Which of 9 films with (11-20) faces has an ionisation energy of 4.95 eV, within 0.03 eV? Candidates are calculated one by one with WC in GPAW. The crystal structures used here had been relaxed with r2SCAN.

Band gap of the candidates, from earlier calculations:

| candidate | crystal structure | film | band gap (eV) |
|---|---|---|---|
| Si3GeSn2(11-20) | P3m1 | 4.1 Å, H-capped | 1.976 |
| MgHgTeSe(11-20) | R3m | 4.4 Å | 2.088 |
| CaZn2P2(11-20) | P-3m1 | 6.0 Å | 0.793 |
| InSb(11-20) | wurtzite | 4.6 Å | 1.447 |
| AlBN2(11-20) | P3m1 | 7.1 Å | 2.564 |
| MgPbSe2(11-20) | R-3m | 8.1 Å | 1.720 |
| MgBeHgS3(11-20) | P3m1 | 3.9 Å | 2.614 |
| Ca2TeSe(11-20) | R3m | 4.7 Å | 2.623 |
| GaInP2(11-20) | P3m1 | 10.0 Å | 1.383 |

Guide for the selection: in earlier results for films with (11-20) faces, band gaps and ionisation energies mostly rise together. MgPbSe2(11-20) is run first and gives 5.17 eV. This is too high, so a crystal with a smaller band gap comes next: InSb(11-20), whose band gap is 1.447 eV. It gives 4.92 eV. Target met. This crystal ends the search after two runs.